The aim of this series is to determine at which pressure the lattice parameter a of PrO2 (fluorite) reaches 5.336 Å, within 0.005 Å. Calculations with r2SCAN in the unnamed plane-wave code are used to answer this. The runs are restricted to 0, 4, 8 and 12 GPa, and no other settings are available.

The initial run was made at 0 GPa and produced 5.407 Å.

The value obtained so far is too high. Since pressure usually shortens the lattice parameters, the next run was made at 8 GPa, which gives 5.333 Å.

This value agrees with the target of 5.336 Å within the tolerance, and the search ends here.